**The reflectance at 589 nm of crystals of three elements and the search for a target value**

Which of 13 crystals of three elements has a reflectance at 589 nm of 24 %, within 2 %? We calculated the reflectance at 589 nm with r2SCAN in VASP 6.6.1, one candidate at a time. We list below the band gap of each candidate. The values come from earlier calculations.

```
candidate         structure  band gap (eV)
Li2GaRh               F-43m            0.0
Si2PN3                 P2_1            2.4
MgGeP2                I-42d            1.7
CrW3O12                I4mm            0.0
AlGa7C6                  Pm            0.7
Cu2GeS3                  Cc            0.4
CsCdF3     cubic perovskite            4.1
CaHF                 P4_222            3.8
CdHgS2               P4/mmm            0.0
Sn3Te2Se             I4/mmm            0.0
PbZrO3     cubic perovskite            2.8
GeSiO3     cubic perovskite            2.8
Ag3Au3Sn2              Pmm2            0.0
```

The choice of candidates followed a trend from earlier results for crystals of three elements. In these, the reflectance at 589 nm mostly falls as the band gap rises.

Sn3Te2Se was calculated first. It gives 69 %. The value is too high. The next candidate, PbZrO3, has a larger band gap of 2.8 eV and gives 20 %. The result falls short of the target. Si2PN3, with its smaller band gap of 2.4 eV, gives 23 %. The target is met by Si2PN3, at 23 %.